This brief seeks the biaxial strain in the (001) plane that brings the in-plane stress of MgZn2O3 (Cm) to 2.6 GPa within 0.3 GPa, using PET-OMAD-S in UPET 0.3.1. The choice of setting is confined to -1.5, -0.75, +0.75 and +1.5 %.

The search starts at +0.75 %, which gives 1.3 GPa. With the result too low and given that more stretching needs more tensile stress, the search moves to +1.5 %: 2.5 GPa. That meets the target of 2.6 GPa within the tolerance, and the search stops after two runs.